Among 13 films that contain sodium, we look for an electron affinity of 1.230 eV, allowing 0.100 eV. Candidates are calculated one after another with HSE06 in VASP. All structures had been relaxed with PBEsol before these calculations.

From earlier calculations, the candidates have the following values of band gap.

```
candidate	crystal structure	film	band gap (eV)
NaBH4(001)	P4_2/nmc	8.7 Å	6.9
Na3Li2Zn5Sb5(100)	–	11 Å, Li at the surface	0.8
K2Na3Zn5Sb5(100)	–	11 Å, K at the surface	0.6
Na3Sb(0001)	P6_3/mmc	9.5 Å	1.2
K2NaF3(110)	–	11 Å, Na at the surface	6.5
Na3LiS4(11-20)	P-6m2	10.8 Å	2.3
NaAlO2(11-20)	R-3m	8.6 Å	4.5
NaAsBrF5(001)	–	8 Å, Br at the surface	4.5
NaTaO3(001)	Pnma	10.9 Å	4.4
Na2BiSbS4(11-20)	–	8 Å, Sb at the surface	2.4
NaLiCl2(110)	P4/mmm	8.1 Å	6.5
Na2YBiS4(11-20)	–	8 Å, Y at the surface	3.5
KNaZn2P2(11-20)	–	8 Å, Na at the surface	2.2
```

We are guided by a trend from earlier results for films that contain sodium: a larger band gap mostly comes with a smaller electron affinity. The first candidate is K2Na3Zn5Sb5(100), with an electron affinity of 2.534 eV. The result is above the target. Next is Na2YBiS4(11-20), with a larger band gap of 3.5 eV, giving 2.035 eV. The value is above the target. The next candidate should have a larger band gap. NaAlO2(11-20) has 4.5 eV, and it gives 1.607 eV. To bring the value down, the search moves to a larger band gap and takes K2NaF3(110) (6.5 eV), which gives 1.316 eV. This crystal fits the search, and no further candidates need to be checked.